Biaxial strain in the (001) plane required for a given Young's modulus of GeO2 (rutile)

The question is which biaxial strain in the (001) plane brings the Young's modulus of GeO2 (rutile) to 329 GPa, within 2 GPa. It is answered by PBEsol calculations carried out with Quantum ESPRESSO 7.5. Runs are available at -1.5, -0.75, 0, +0.75 and +1.5 % and at no intermediate or further settings.

Starting at +0.75 %, the calculated value is 320 GPa. Because the value is too low and one point does not give the direction, the next run is at −0.75 %. The result is 339 GPa.

A linear estimate based on the last two runs gives +0.04 %. This is rounded to the nearest available setting, 0 %, which gives 330 GPa. This is sufficiently close to the target of 329 GPa, so the search ends after three runs.

The runs described above are listed in the following table in order of execution.

```
strain (%)  Young's modulus (GPa)
0.75                          320
−0.75                         339
0                             330
```